### Search for a target band gap among crystals of space group R3m

To find which of 10 crystals of space group R3m reaches a band gap of 0.698 eV to within 0.030 eV, candidates were calculated in turn using LDA as implemented in CP2K 2026.2.

The formation energy of each candidate is known from earlier calculations and is listed in the following table.

| candidate | formation energy (eV/atom) |
|---|---|
| In2SbAs | -0.14 |
| Al2In2As3P | -0.34 |
| In4CdAs4S | -0.29 |
| MoS2 | -1.11 |
| Ge2C3 | 0.81 |
| InBiTeSe2 | -0.33 |
| CdSiSb2 | 0.21 |
| GaInAsP | -0.28 |
| Zn3Cd2Se5 | -0.60 |
| GaBAsN | -0.43 |

The choice was guided by earlier results for crystals of space group R3m, in which a higher formation energy usually accompanied a smaller band gap. For In2SbAs, the first crystal calculated, the band gap is 0.000 eV. The result lies below the target, and the search moves to a lower formation energy. For MoS2 (-1.11 eV/atom) the calculation yields 0.685 eV. This crystal is therefore the one that was sought, and the search ended there.